Screening crystals of three elements by bulk modulus

The search looks among 13 crystals of three elements for one with a bulk modulus of 133.40 GPa ± 6.00 GPa. Candidates are calculated one by one with PBEsol in GPAW 26.7.0.

The candidates and their mean nearest-neighbour distances, as obtained in earlier calculations, are as follows.

| candidate | mean nearest-neighbour distance (Å) |
|---|---|
| Nb6As5P (C2) | 2.57 |
| Ti3SiC2 (P6_3/mmc) | 2.19 |
| Co2NCl (P-4m2) | 1.92 |
| Na3PSe4 (P-42_1c) | 2.50 |
| In2TeS (Pmn2_1) | 2.67 |
| AlTlSb2 (P-4m2) | 2.73 |
| Ga2CS (R3m) | 2.09 |
| TiSnO3 (P4mm) | 1.95 |
| BaTiO3 (cubic perovskite) | 2.16 |
| SnPb3Se4 (Cmmm) | 3.01 |
| Sn2PbC3 (P3m1) | 2.19 |
| Li3TlTe3 (Pm-3m) | 2.96 |
| Ca3AsCl3 (Pm-3m) | 2.84 |

For crystals of three elements, earlier results indicate that the bulk modulus is mostly lower where the mean nearest-neighbour distance is larger. The choice of candidates follows this trend.

Candidate 1, Ga2CS, yields 97.37 GPa. That is too low, so a crystal with a smaller mean nearest-neighbour distance comes next: Co2NCl, with a mean nearest-neighbour distance of 1.92 Å. It gives 134.55 GPa. This is the crystal the search was looking for.